Which of 12 crystals of space group R-3c has a mean nearest-neighbour distance of 2.2638 Å, within 0.0100 Å? This was determined by calculating the mean nearest-neighbour distance of one candidate at a time in SevenNet with SevenNet-l3i5. Values of mean atomic mass are known in advance for all candidates and are shown below.

| candidate | mean atomic mass (u) |
|---|---|
| Ca4ZrO6 | 31.59 |
| AlInO3 | 37.96 |
| CoH3 | 15.49 |
| In2O3 | 55.53 |
| TeO3 | 43.90 |
| ScTiO3 | 28.16 |
| GaBiO3 | 65.34 |
| GaInO3 | 46.51 |
| BaSnO3 | 60.81 |
| AlBiO3 | 56.79 |
| Co2O3 | 33.17 |
| AlInSe3 | 75.74 |

Among crystals of space group R-3c, mean atomic mass and mean nearest-neighbour distance mostly rise together according to earlier results. This trend was used to pick the next candidate.

1. A first calculation for GaInO3 yields 2.0240 Å.
2. The value is too low. A candidate with a higher mean atomic mass, BaSnO3 at 60.81 u, was calculated next and yields 2.2670 Å.

With the target of 2.2638 Å matched within tolerance, the search ends at this crystal after two runs.